### Among crystals of space group R-3m: a crystal with a target formation energy

Here, 14 crystals of space group R-3m are candidates. One of them should have a formation energy of -2.55 eV/atom, within 0.10 eV/atom. The candidates are calculated one by one with PBE+U, using VASP.

The mean atomic mass of each candidate is available beforehand. It is shown here.

```
candidate    mean atomic mass (u)
K2Mn3CuF12                   29.7
LiGd4Sn15                   120.8
Li5CrF8                      17.0
Na4Fe3BiO8                   37.3
Rb2CaNiF6                    38.4
Na4VNi3O8                    27.9
GdNb6Sn4Pb                  116.4
EuCo12B6                     48.6
Cs4Mn3CdF12                  51.8
MgMn3CoO8                    28.9
NaCr3Fe2O8                   29.9
Li2Mn3NiO8                   26.1
K2VB2O6                      22.4
Gd5Mn2C6                     74.5
```

For crystals of space group R-3m, earlier results indicate that mean atomic mass and formation energy mostly rise together. The candidates are chosen with this in mind.

The first candidate is Na4VNi3O8. Its formation energy comes out as -1.68 eV/atom. Too high a value is found. Next comes Li5CrF8, whose mean atomic mass is lower, at 17.0 u. The result is -3.17 eV/atom. A straight line through the last two results puts the target at a mean atomic mass of about 21.5 u. Of the crystals left, K2VB2O6 comes nearest, with 22.4 u. It gives -2.59 eV/atom. With this crystal, the search is complete after three runs.